PBEsol calculations in Quantum ESPRESSO are run on 14 crystals that contain aluminium, one at a time, until one shows a density of 4.7 g/cm³ within 0.2 g/cm³.

The candidates and their known mean atomic masses:

| candidate | mean atomic mass (u) |
|---|---|
| Al2CdS4 (I-4) | 42 |
| AlB3P4 (P-43m) | 23 |
| ScAl2In3N6 (Cm) | 44 |
| LaAl3 (P6_3/mmc) | 55 |
| Li2TiAl (Heusler) | 22 |
| AlIn4Sb3P2 (Imm2) | 91 |
| Al2BP3 (C222_1) | 26 |
| Sc3AlIn2N6 (Pmm2) | 40 |
| Mn2ZnAl (P4/mmm) | 51 |
| Al2BAs2P (I-4m2) | 41 |
| La2Al6AuPt (Cm) | 83 |
| AlCuAu2 (I-4m2) | 121 |
| Ga3AlN4 (R-3m) | 37 |
| AlGaCo2 (Heusler) | 54 |

Earlier results for crystals that contain aluminium show that those with a higher mean atomic mass mostly have a higher density. This guides the choice.

The first candidate is Ga3AlN4, with a density of 6.6 g/cm³. To bring the value down, the next choice has a lower mean atomic mass: Li2TiAl, with 22 u, giving 2.5 g/cm³. A straight line through the two latest results reaches the target at a mean atomic mass near 30 u. Al2BP3 has the closest mean atomic mass of the remaining crystals, 26 u, and yields 2.6 g/cm³. The search ends without a match. Based on the results so far and the rule guiding the search, the wanted crystal should have a mean atomic mass between 26 u and 37 u, but none of the untried candidates falls in that range. The closest result was that of Ga3AlN4, at 6.6 g/cm³.